**Targeting a given minimum direct gap within crystals that contain selenium**

The candidates are 11 crystals that contain selenium, and the target is a minimum direct gap of 1.1 eV, within 0.1 eV. Calculations with PBE in VASP treat them one at a time.

For each candidate, the formation energy is known from earlier calculations and appears in the following table.

| candidate | formation energy (eV/atom) |
|---|---|
| HgPbSe2 (P3m1) | −0.2762 |
| Al4Te2SeS (Pm) | −0.4934 |
| Ba4Se3O (Pm-3m) | −2.0134 |
| Pt2Sn2SeS7 (Cm) | −0.3829 |
| MgMn2Se3 (Cmcm) | −0.7082 |
| Hf2Pt2SeS7 (Cm) | −0.8773 |
| Ge3SnSe3S (R3m) | −0.2588 |
| Al2Se3 (Cc) | −0.8453 |
| Mg5Zn3SeS7 (P3m1) | −1.1533 |
| MgSnTeSe (P3m1) | −0.5885 |
| SnPb2SeS2 (Cm) | −0.5018 |

The choice is guided by earlier results for crystals that contain selenium: in these, a higher formation energy mostly comes with a smaller minimum direct gap.

First, Mg5Zn3SeS7 is calculated, giving a minimum direct gap of 2.0 eV.

The value is too high, which points to a higher formation energy. The next candidate, Pt2Sn2SeS7 at −0.3829 eV/atom, gives 1.1 eV.

The search therefore ends here, with this crystal as the one sought.